We have 17 point defects in crystals that contain germanium and want the one whose maximum gap near the Fermi level is 0.998 eV, give or take 0.100 eV. Using PBEsol in VASP, we compute the maximum gap near the Fermi level candidate by candidate.

From earlier calculations we already know the distance to the site's neighbours of each candidate:

```
candidate   crystal structure                                            defect  mean distance to neighbours (Å)
ZnGeO3                    R3c                        Ga-doped, cell of 40 atoms                            1.947
Si3GeO8                  Cmmm                         N-doped, cell of 24 atoms                            1.841
Zn2SiGeN4                  Pc                                           6.25% S                            2.258
InGeSbTe4                   –                 Zn-doped, sheet, cell of 28 atoms                            3.171
SiGe2SnO8                C2/m                                          6.25% Cl                            2.373
Hf5GeN8                    Pm                                           6.25% C                            2.108
SiGeSn2O8                 I-4                                          12.5% Cl                            2.457
Si3Ge3N8                 R-3m                         C-doped, cell of 28 atoms                            1.951
GeSnTeSe                  R3m                         S-doped, cell of 28 atoms                            2.518
Si7Ge                    Pmm2                        As-doped, cell of 32 atoms                            2.424
Si5Ge                    P2/m                        As-doped, cell of 24 atoms                            2.450
HfGeO4                   Cmmm  6.25% F, −0.8% biaxial strain in the (010) plane                            2.084
Si5Ge3                  P-43m                        Ga-doped, cell of 32 atoms                            2.412
Si7Ge5N16                  P1                        Ce-doped, cell of 28 atoms                            2.170
Si5GeN8                    Pm                        Al-doped, cell of 28 atoms                            1.823
GeSb2Te3Se                  –                  P-doped, sheet, cell of 28 atoms                            2.928
Si11Ge3                  Imm2                                           4.55% B                            2.071
```

Earlier results for point defects in crystals that contain germanium show that those with a larger distance to the site's neighbours mostly have a smaller maximum gap near the Fermi level. We use this to guide the choice. Our first calculation, for As-doped Si7Ge, gives 0.274 eV. The value is too low. Going to a smaller distance to the site's neighbours, the next candidate is Hf5GeN8 with 6.25% C at 2.108 Å, giving 0.962 eV. Close enough to 0.998 eV. This crystal is the one we were after.